**Finding the share of Sc replaced by Al that gives ScN (rock salt) the wanted lattice parameter a**

At which share of Sc replaced by Al does the lattice parameter a of ScN (rock salt) come to 4.5132 Å, within 0.0200 Å? Calculations with r2SCAN in VASP 6.6.1 answer this. Keep in mind that calculations are possible at 0, 25, 50, 75 and 100 % only.

Starting at 50 %, the result is 4.3164 Å. At this point the result is too low, but one run cannot show the direction. A second run at 0 % yields 4.5097 Å. That is close enough to 4.5132 Å to lie within the tolerance, so the search stops after two runs.